**Screening crystals that contain lead for a target density of states near the Fermi level**

Using PBE in PySCF, the density of states near the Fermi level is calculated for candidates from 9 crystals that contain lead in turn until one lies within 0.010 states/eV per atom of 0.063 states/eV per atom. The calculations use geometries relaxed earlier with r2SCAN.

The candidates and their known mean atomic mass are as follows.

```
candidate   structure  mean atomic mass (u)
PdPb2          I4/mcm                   174
Si3Sn6Pb           Cm                   100
HgPb2Te2Se       I4mm                   158
GeSnPb3            Cm                   163
GeSnPb4          P3m1                   170
SiSn2Pb5         P3m1                   163
Ge5Pb3             Pm                   123
Ge7Pb            Pmm2                    89
Ge4SnPb         I-4m2                   103
```

In earlier results for crystals that contain lead, the mean atomic mass and the density of states near the Fermi level mostly rise together: a higher mean atomic mass comes with a higher density of states near the Fermi level. This is used to select candidates.

1. The first candidate is GeSnPb3, with a density of states near the Fermi level of 0.224 states/eV per atom.
2. The value exceeds the target, so the search moves to a lower mean atomic mass. Ge5Pb3, at 123 u, gives 0.310 states/eV per atom.
3. Contrary to the expected trend, Ge5Pb3 moved the value away from the target. The mean atomic mass is therefore not the only factor, and the search goes on. Since the value is above the target, a crystal with a lower mean atomic mass is chosen next. This is Ge7Pb (89 u), which gives 0.065 states/eV per atom.

The result matches the target of 0.063 states/eV per atom within the tolerance, so this crystal is the one sought.